A search among crystals that contain gold for a given mean nearest-neighbour distance

Among 12 crystals that contain gold, a crystal is sought whose mean nearest-neighbour distance lies within 0.030 Å of 2.055 Å. The mean nearest-neighbour distance is obtained candidate by candidate from PET-OMAD-S calculations in UPET 0.3.1. The known values of mean atomic mass for the candidates are collected in the table below.

| candidate | mean atomic mass (u) |
|---|---|
| CuAuSb2 (P-3m1) | 126 |
| NbAu3SeS3 (R3m) | 107 |
| ZnAu3 (Cu3Au type) | 164 |
| CuAu3Sn2Sb2 (P2/m) | 142 |
| KAuF4 (I4/mcm) | 52 |
| AgAuSn (R3m) | 141 |
| Au2Cl3 (R-3c) | 100 |
| AgAu2Sn (P-6m2) | 155 |
| CuAuIBr (Pmm2) | 117 |
| CuAu2Sn (P4mm) | 144 |
| Au2Ge (P6_3/mmc) | 156 |
| Au4BN2Cl (P4/mmm) | 108 |

For crystals that contain gold, a higher mean atomic mass has mostly been accompanied by a larger mean nearest-neighbour distance in earlier results. This relation is used to direct the search.

The search started from CuAuIBr, for which the calculated mean nearest-neighbour distance is 2.544 Å.

Because the result is too high, a candidate with a lower mean atomic mass followed, namely KAuF4 with 52 u. The calculated value is 2.060 Å.

As this agrees with the target of 2.055 Å, the crystal in question is the one sought, found after two runs.